This protocol describes a search through 17 crystals of space group P-6m2 for an elastic constant C11 of 352.90 GPa, within 20.00 GPa. The candidates are calculated one by one with the unnamed plane-wave code at the r2SCAN level.

For each candidate, the mean nearest-neighbour distance is known from previous calculations, as listed here.

| candidate | mean nearest-neighbour distance (Å) |
|---|---|
| Ta4NbN5 | 2.22 |
| NbAlMoC | 2.31 |
| TiAgPt2 | 2.72 |
| Mo2AsP | 2.48 |
| TaCo6W | 2.46 |
| AlGaIn2S6 | 2.44 |
| NiRu3 | 2.58 |
| Ta2NbCN2 | 2.23 |
| Cu3Pd3Sn2 | 2.70 |
| TiAl2Ag | 2.79 |
| CuIr3 | 2.66 |
| HfTi2NbN4 | 2.17 |
| Ta2MoN3 | 2.21 |
| AlGaIn2O6 | 1.96 |
| AlGaIn2Se6 | 2.58 |
| WMo3N4 | 2.16 |
| LiIn2TlC2 | 2.24 |

To guide the choice, we rely on a trend seen in earlier results for crystals of space group P-6m2: where the mean nearest-neighbour distance is larger, the elastic constant C11 is mostly lower. For HfTi2NbN4, the first candidate, the elastic constant C11 is 560.70 GPa. The value exceeds the target. A candidate with a larger mean nearest-neighbour distance is AlGaIn2S6 (2.44 Å), and its result is 123.14 GPa. A straight line through the two latest points gives a mean nearest-neighbour distance of about 2.30 Å. The nearest candidate left is NbAlMoC (2.31 Å), which gives 342.61 GPa. Hence this crystal is the one we set out to find, and the search ends.